Searching among crystals of space group Cm for a given effective hole mass

The search concerns 9 crystals of space group Cm, and the goal is an effective hole mass of 2.09 mₑ, within 0.03 mₑ. With LDA in GPAW 26.7.0, the candidates are calculated one at a time. The table that follows lists the band gap of each candidate, taken from earlier calculations.

```
candidate      band gap (eV)
Zn3Al3As2PS3             1.4
Mg6SbAs3                 0.6
Ba2Mg4Bi3As              0.6
AlGa2InAs4               0.5
Al3Ga2As2P3              1.2
Cs2Zn2Sb2SeS5            0.8
B2PN                     1.0
TiZnMoO6                 2.0
B4AsP3                   0.8
```

For crystals of space group Cm, earlier results link a larger band gap to a larger effective hole mass in most cases. The choice of the next candidate follows this rule.

The search starts with Ba2Mg4Bi3As. Its effective hole mass is 0.15 mₑ.

This is too low, so a crystal with a larger band gap comes next: TiZnMoO6, with 2.0 eV. It gives 2.07 mₑ.

Here the target of 2.09 mₑ is met, and the crystal in question has been found after two runs.